## Search among crystals of four elements for a given effective electron mass

The search is for a crystal among 9 crystals of four elements whose effective electron mass is 0.32 mₑ within 0.02 mₑ. Calculations with PBEsol in the unnamed code are done for one candidate at a time. From earlier calculations, minimum direct gap is available for every candidate and is given in the table below.

```
candidate     structure  minimum direct gap (eV)
AlB5As2P4            Cm                      1.3
Li2In2SeS3           C2                      2.0
HfSnPb2O6          Pmm2                      2.4
Li2La2Si3O10     I4/mmm                      3.8
Ca2LaNbO6         Fm-3m                      3.0
CaGaInTe4           I-4                      0.8
Zn2BeSe2S          P3m1                      1.9
LuTa4AgO12          P-1                      2.5
Si4GeSnN8            Pm                      2.9
```

Earlier results for crystals of four elements indicate that those with a larger minimum direct gap mostly have a larger effective electron mass, and the choice was guided by this.

The search begins with Li2La2Si3O10. Its effective electron mass comes out as 0.69 mₑ. This is too high, so a crystal with a smaller minimum direct gap is taken next: Ca2LaNbO6, with a minimum direct gap of 3.0 eV. It gives 0.57 mₑ. Taking the last two results as a straight line, the target corresponds to a minimum direct gap of roughly 1.3 eV. AlB5As2P4 (1.3 eV) is the nearest remaining candidate, and 0.31 mₑ is obtained for it. The search therefore stops here, since this is the crystal that was sought.